# Dependence of the volume per atom of Bi2SeO5 (Aem2) on the biaxial strain in the (001) plane

The question here is which biaxial strain in the (001) plane gives Bi2SeO5 (Aem2) a volume per atom of 16.122 Å³, within 0.030 Å³. It is answered by a series of PBE+D3(BJ) calculations in the unnamed plane-wave code. Calculations are available only at the settings -0.8, 0, +0.8 and +1.6 %.

The first run, at +1.6 %, gives 16.522 Å³. At this stage the value was too high. It is known that stretching a crystal usually gives it more volume. The search therefore turned to +0.8 %, and the result was 16.328 Å³.

A straight line through the last two runs reaches the target at about -0.05 %. The nearest available setting is 0 %, which gives 16.139 Å³. This is close enough to the target of 16.122 Å³, and the search stops.